For ZrHfN2 (P-6m2), I searched for the strain along [1-100] under uniaxial stress that sets its density to 10.791 g/cm³, within 0.009 g/cm³, using PBEsol in VASP 6.6.1. The settings available to me were limited to -2.25, -1.5, -0.75 and 0 %.

I started at −1.5 % and got 10.775 g/cm³.

So far the value was too low. It is well established that stretching a crystal usually lowers its density, so the next setting to try was −2.25 %, and it gave 10.820 g/cm³. The search finishes without a match. The target of 10.791 g/cm³ falls between the results for the neighbouring settings −2.25 % and −1.5 %, yet both miss it by more than the tolerance. I would pick −1.5 %, at 10.775 g/cm³, as the closest, and a straight line between the two results crosses the target at roughly −1.77 %.